**Which biaxial strain in its plane gives the wanted band gap for GaIn3Se3S (single layer)**

Target: a band gap of 1.560 eV for GaIn3Se3S (single layer), within 0.020 eV. The setting to vary is the biaxial strain in its plane. All runs use PBEsol in the unnamed plane-wave code. Settings are fixed in advance. They are -1.5, -0.75, 0, +0.75 and +1.5 %, and runs are possible at these only.

At 0 %, the first calculation gives 1.676 eV. That is too high. The direction is not yet known. A second run goes at +1.5 %. It gives 1.423 eV. A straight line through the last two runs reaches the target at about +0.69 %. The nearest available setting is +0.75 %. It gives 1.551 eV. This is within the tolerance. The search ends.